The strain along [001] under uniaxial stress at which the uniaxial stress of SiGeO4 (Cmmm) reaches 8.56 GPa, within 0.90 GPa, was determined from PET-OMat-S calculations performed with UPET 0.3.1. The available settings are restricted to -2, -1, +1 and +2 %.

A value of 4.54 GPa resulted from the initial run at +1 %. The value obtained so far was too low. Since more stretching needs more tensile stress, the search moved to +2 %, which gave 8.70 GPa. The target of 8.56 GPa is thus met within the tolerance, and the search was concluded after two runs. Interpolation between the runs places a value of exactly 8.56 GPa at about +1.97 %.